### Target Debye temperature among crystals that contain indium

Which of 11 crystals that contain indium has a Debye temperature of 386.68 K, within 9.00 K? Candidates are calculated one at a time with PBEsol in GPAW. Candidates and their known mean atomic mass:

| candidate | structure | mean atomic mass (u) |
|---|---|---|
| In3SbAsP | Cm | 95.35 |
| ScInO3 | P3m1 | 41.55 |
| LiGaInPt | F-43m | 96.64 |
| Mg3In | Cu3Au type | 46.93 |
| MnInCl3 | R3m | 55.22 |
| Ga3InSb4 | P-43m | 101.38 |
| CaIn2Te4 | I-4 | 111.45 |
| AgInTe2 | I-42d | 119.47 |
| InAgSe2 | P-4m2 | 95.16 |
| InAs | rock salt | 94.87 |
| Al2InP2N | I-4m2 | 40.79 |

Among crystals that contain indium, earlier results show that a higher mean atomic mass mostly goes with a lower Debye temperature. This guides the choice of candidates.

The first candidate is Al2InP2N, with a Debye temperature of 433.16 K.

Next, with a higher mean atomic mass: MnInCl3 (55.22 u), giving 231.29 K.

The last two results give a linear estimate of about 44.11 u for the mean atomic mass, so ScInO3, at 41.55 u, is next. It gives 392.65 K.

With this crystal the target 386.68 K is met, and the search ends after three runs.